Using VASP with rSCAN, we calculate the effective hole mass of 11 crystals of four elements one by one until one comes to 0.94 mₑ, within 0.03 mₑ. Before these calculations, all structures were relaxed with a different method, PBE. Known values of the band gap, from earlier calculations, are as follows:

```
candidate,structure,band gap (eV)
ZrTiPb2O6,P4/mmm,2.663
Al3Ga2Sb4As,Imm2,0.679
MgGeSeS,R3m,1.143
Ga4SbAs4P,Cm,0.429
Mg2GeSnO6,R3,3.575
AlGaSbAs,R3m,0.629
AlGa2Sb2P,Imm2,0.452
AlGa4As4P,Cm,1.163
SrTi2PbO6,I4mm,2.370
Al6Sb3AsP2,Cm,0.740
Al3GaB2As6,Cm,0.580
```

Earlier results for crystals of four elements show that those with a larger band gap mostly have a larger effective hole mass. This guides the choice of candidates.

1. The first result, for MgGeSeS, is 0.70 mₑ.
2. Since the value is below the target, we turn to AlGa4As4P, with a larger band gap of 1.163 eV. It returns 0.15 mₑ.
3. AlGa4As4P did not follow the expected trend: its result lies further from the target. Other factors besides the band gap matter, and the search continues. Since the value is below the target, we turn to SrTi2PbO6, with a larger band gap of 2.370 eV. It returns 0.93 mₑ.

This is within the tolerance, so this crystal is the one sought.